Finding a target bulk modulus among crystals that contain tantalum

Among 8 crystals that contain tantalum, which one comes to a bulk modulus of 272.2 GPa, within 6.0 GPa? To find out, CHGNet 0.3.0 calculations are run in the chgnet package, one crystal at a time. The mean nearest-neighbour distance of each candidate is known from earlier calculations:

| candidate | structure | mean nearest-neighbour distance (Å) |
|---|---|---|
| TaNbV2O8 | P-1 | 1.9975 |
| Ta3SbN4O4 | Cm | 1.9545 |
| Li2TaNbO6 | R-3 | 2.0079 |
| TaW2 | Fmmm | 2.7436 |
| TaC | rock salt | 2.2424 |
| Ta3VO10 | P1 | 1.8673 |
| Ba2TaFeO6 | P4/mmm | 2.1690 |
| LiTaO3 | R3c | 1.9637 |

Earlier results for crystals that contain tantalum show that those with a larger mean nearest-neighbour distance mostly have a higher bulk modulus. This guides the choice of the next candidate.

First calculated: Ta3VO10, giving 90.7 GPa. Since the value lies below the target, we take TaW2, whose mean nearest-neighbour distance is larger at 2.7436 Å. Its result is 281.4 GPa. The result is too high. We move to a crystal with a smaller mean nearest-neighbour distance, TaC (2.2424 Å), which gives 268.5 GPa. This crystal is the one that was looked for, so the search stops here.